Finding the share of Pt replaced by Au that gives Pt (fcc) a desired volume per atom

At which share of Pt replaced by Au does the volume per atom of Pt (fcc) come to 16.078 Å³, within a tolerance of 0.100 Å³? To answer this, a series of MACE-MPA-0 calculations was run in MACE. Calculations are available only at 0, 25, 50, 75 and 100 %, so the answer can be given only in terms of these settings.

The first setting tried is 50 %, which gives 16.750 Å³. This is too high, and a single run does not show in which direction the setting should move, so a second run is made at 25 %, giving 16.121 Å³. Since this agrees with the target of 16.078 Å³ within the tolerance, no further runs are needed.